Which pressure gives HfO2 (P2_1/c) a volume per atom of 9.6 Å³ within 0.1 Å³? Calculations with PBEsol in the unnamed code answer this. Only 0, 2.1, 4.5, 9, 15, 22.5 and 30 GPa can be used as settings for the runs.

The search begins at 0 GPa, with a result of 11.4 Å³. Because pressure lowers the volume per atom, a value that is too high points to 2.1 GPa as the next setting. That run gives 11.3 Å³.

By a linear estimate, the target lies at about 37.8 GPa. The next run uses 30 GPa, the nearest available, and gives 9.6 Å³. This meets the target within the tolerance, which ends the search.